Finding the share of Cl replaced by Br that gives CsCdCl3 (cubic perovskite) a chosen band gap

The question is what share of Cl replaced by Br brings the band gap of CsCdCl3 (cubic perovskite) to 1.946 eV, give or take 0.060 eV. It is settled by LAK calculations in VASP. The available settings are 0, 33.3, 66.7, 83.3 and 100 %, and no others.

At 83.3 %, the first calculation gives 1.802 eV. That is too low, and one run does not show which way to go. A second run at 66.7 % gives 1.988 eV. The result is within the tolerance. The search is complete after two runs. Between the runs, an interpolation puts exactly 1.946 eV at about 70.4 %.